I want the biaxial strain in the (0001) plane at which GaInTeSe (R3m) has a maximum zone-centre phonon frequency without LO shift of 255 cm⁻¹, to within 1 cm⁻¹. To find it, I run PET-OMat-S+D3(BJ) calculations in UPET. Runs are only possible at -2.4, -1.2, 0, +1.2 and +2.4 %.

A first run at 0 % yields 249 cm⁻¹. Too low. I need a second run to see which way to move, and at +1.2 % I obtain 245 cm⁻¹. The direction was wrong, so my next run is at −1.2 %, on the opposite side, giving 252 cm⁻¹. A straight line through the last two runs reaches the target at about −2.2 %. The nearest available setting is −2.4 %, which gives 255 cm⁻¹. This is within the tolerance, so the search ends here after four runs.